# The volume per atom of YNiSb (half-Heusler) and the biaxial strain in the (001) plane that delivers it

Calculations with SCAN, run in GPAW, are used to find the biaxial strain in the (001) plane that brings the volume per atom of YNiSb (half-Heusler) to 20.221 Å³, allowing 0.050 Å³ either way. The calculations can only be run at a fixed set of settings, however: -1.6, -0.8, 0, +0.8 and +1.6 %.

The opening run is made at -0.8 % and returns 20.453 Å³. So far the value is too high. Since stretching a crystal usually gives it more volume, the next setting to try is -1.6 %, which gives 20.197 Å³. That is within the tolerance, so the search stops here.